The aim is to find the share of Si replaced by Ge at which Si2N2O (Cmc2_1) reaches a transverse speed of sound of 5.8 km/s, to within 0.1 km/s. We use PBEsol calculations, run in the unnamed code. Calculations are only available at the following settings: 0, 25, 50, 75 and 100 %.

The starting point is 75 %, with a result of 4.0 km/s.
This is below the target, and one point is not enough to show which way to move. A second run at 50 % gives 4.5 km/s.
We are getting closer but have not reached the target yet, so we continue to 0 %, which gives 5.8 km/s.
This meets the target of 5.8 km/s within the tolerance, so no further runs are needed.